Finding the biaxial strain in the (0001) plane that gives Zn2SeS (P3m1) a chosen volume per atom

Calculations with PBE in Quantum ESPRESSO are used to find the biaxial strain in the (0001) plane at which the volume per atom of Zn2SeS (P3m1) comes to 21.8 Å³, within 0.1 Å³. The choice is limited to -1.5, 0, +1.5 and +3 %, since these are the only settings at which runs can be made.

The first run, at -1.5 %, gives 21.3 Å³. It is known that stretching a crystal usually gives it more volume. As the value obtained so far is too low, the search moves to 0 %, and the result there is 21.8 Å³. The result lies within the tolerance, and the search stops here.